Which of 10 crystals of space group R3m that contain platinum has a transverse speed of sound of 2.9 km/s, within 0.1 km/s? The transverse speed of sound is determined for one candidate at a time with UPET using PET-OMat-S. As a starting point, the volume per atom of every candidate is available from earlier calculations, and these values are given in the following table.

```
candidate  volume per atom (Å³)
Co3Ni3Pt                   11.8
Ga2Cu2Pt                   14.4
GdYPt2Sn2                  24.9
AlCu3Pt                    13.4
CoNi2Pt2                   13.0
Ni4PdPt2                   13.1
CoNiPtSi3                  13.9
Al5NiPt                    14.9
Co2Cu2Pt                   12.5
FeNiPdPt                   13.6
```

Earlier results for crystals of space group R3m that contain platinum show that those with a larger volume per atom mostly have a lower transverse speed of sound, and this trend guided the choice of candidates.

CoNi2Pt2 is taken as the first candidate and yields 2.6 km/s. As the result falls short of the target, the search turns to a crystal with a smaller volume per atom, namely Co3Ni3Pt (11.8 Å³), and obtains 2.9 km/s. This value matches the target of 2.9 km/s within the tolerance, so this crystal is the one sought.